The question is at which biaxial strain in its plane the mean nearest-neighbour distance of W3Se2S4 (single layer) reaches 2.4526 Å, within 0.0010 Å. Calculations with r2SCAN in VASP answer it. Runs are available only at -1.2, 0, +1.2 and +2.4 %.

Starting at 0 %, the calculation gives 2.4355 Å. The last result was too low. The next setting was chosen on the side indicated by a known effect. That effect is that stretching a crystal usually moves its atoms apart. With +2.4 %, the value is 2.4527 Å.

The search finished after two runs. The last result is within the tolerance. Between the runs, interpolation gives about +2.39 % for exactly 2.4526 Å.